Matching a wanted bulk modulus within a set of crystals of space group Pm that contain phosphorus

Which of these 11 crystals of space group Pm that contain phosphorus has a bulk modulus of 75.16 GPa, within 2.00 GPa? To find out, we calculate the bulk modulus candidate by candidate, with PBE in VASP.

From earlier calculations, the formation energy of each candidate is already known. The values are listed below.

```
candidate     formation energy (eV/atom)
Al4AsP3                          -0.3059
Al4As3P                          -0.2475
Al3GaSb2AsP                      -0.2860
In4As2PN                         -0.0490
Al2GaInP2N2                      -0.3745
AlIn3SbAs2P                      -0.2395
In4SbAsP2                        -0.1627
Al4PN3                           -0.9848
Ga4SbAsP2                        -0.2726
In4SbAs2P                        -0.1866
Al2Ga2Sb2AsP                     -0.2493
```

To choose among the candidates, we use a trend seen in earlier results for crystals of space group Pm that contain phosphorus: those with a higher formation energy mostly show a lower bulk modulus.

The first candidate is Ga4SbAsP2, and its bulk modulus comes out as 61.29 GPa. That lies below the target, so we look for a lower formation energy. The choice is Al2GaInP2N2, whose formation energy is -0.3745 eV/atom, and the result is 104.74 GPa. From a linear estimate based on the last two runs, the target should lie at a formation energy near -0.3051 eV/atom. The closest candidate left is Al4AsP3, with -0.3059 eV/atom. Its result is 70.19 GPa. At this point the search has found no crystal that fits. The wanted formation energy should lie between -0.3745 eV/atom and -0.3059 eV/atom, as the results and the guiding rule indicate, and no candidate left to try lies in that range. Across three runs, the closest value was 70.19 GPa, for Al4AsP3.